A target density of states near the Fermi level among crystals of space group R-3m that contain molybdenum

Search among 12 crystals of space group R-3m that contain molybdenum for a density of states near the Fermi level of 0.438 states/eV per atom, within 0.020 states/eV per atom. Each candidate is calculated separately with r2SCAN, using VASP 6.6.1. Before these calculations, the structures were relaxed with PBE.

The table below gives the known mean atomic mass of each candidate.

```
candidate   mean atomic mass (u)
Zr2Nb2MoC5                 52.43
Zr2Rh3Mo                   97.85
TiMoN2                     42.96
RuMoN2                     56.26
TiMo2B6                    33.85
AgMo                      101.91
Ta2Nb2MoC5                 70.37
WMo                       139.90
ZrMoN2                     53.80
TaMoC2                     75.23
TiMoC2                     41.96
W3Mo                      161.87
```

Within crystals of space group R-3m that contain molybdenum, earlier results show that candidates with a higher mean atomic mass mostly have a higher density of states near the Fermi level. The next candidate is chosen accordingly.

The search begins with WMo, which gives 0.726 states/eV per atom.

Since the value exceeds the target, we move to a lower mean atomic mass and take TaMoC2, whose mean atomic mass is 75.23 u. The result is 0.431 states/eV per atom.

This is the crystal that was looked for. The search took two runs.